The task: find the biaxial strain in the (10-10) plane at which the mean nearest-neighbour distance of LiAg2H6 (P321) comes to 1.819 Å, within 0.001 Å. The runs use PBEsol in VASP. We may pick from -3, -1.5, 0, +1.5 and +3 %. No other setting can be run.

We start at 0 %. The result is 1.823 Å. We know that stretching a crystal usually moves its atoms apart. The current value is too high. This points to -3 % as the next setting. The result is 1.812 Å. Draw a straight line through the last two results. It hits the target at about -1.1 %. We run the nearest setting, -1.5 %, and get 1.818 Å. Close enough. The target of 1.819 Å is reached, and the search ends after three runs.